Which of the crystals of space group Pnma has the wanted density

Which of 12 crystals of space group Pnma gives a density of 7.4 g/cm³? We accept results within 0.3 g/cm³. Calculations use PET-OMat-S in UPET, one candidate at a time.

For all candidates, the mean atomic mass is known in advance:

| candidate | mean atomic mass (u) |
|---|---|
| ScNiSi | 43.91 |
| RhGe | 87.77 |
| ScAlO3 | 23.99 |
| Mo3C | 74.97 |
| TaIrSi | 133.75 |
| Pt2Ge3 | 121.61 |
| PbHBrO | 76.03 |
| InS | 73.44 |
| Cr3C | 42.00 |
| ZrPtSi | 104.80 |
| InPd2 | 109.22 |
| Ca2In | 64.99 |

For crystals of space group Pnma, earlier results link mean atomic mass and density. A higher mean atomic mass usually means a higher density. The choice follows that link.

For Mo3C, the first candidate, we get 9.7 g/cm³. This is too high. So we pick a crystal with a lower mean atomic mass: Cr3C, at 42.00 u. It gives 7.2 g/cm³. This crystal meets the target of 7.4 g/cm³ within the tolerance. We stop here, after two runs.